# Finding the pressure that gives Li4Cd2GeSnS8 (Pm) a target lattice parameter b

This search aims to find the pressure at which Li4Cd2GeSnS8 (Pm) attains a lattice parameter b of 7.9870 Å, to within 0.0050 Å, using MACE-MPA-0 calculations in MACE. Runs were possible at 0, 0.5, 1 and 2 GPa and at no other settings, which limits the question to these points.

We begin at 0.5 GPa, which yields 7.9589 Å. The value so far was too low. Because pressure usually shortens the lattice parameters, the next run used 0 GPa, which gave 7.9856 Å. That is close enough to the target of 7.9870 Å, and the search is complete after two runs.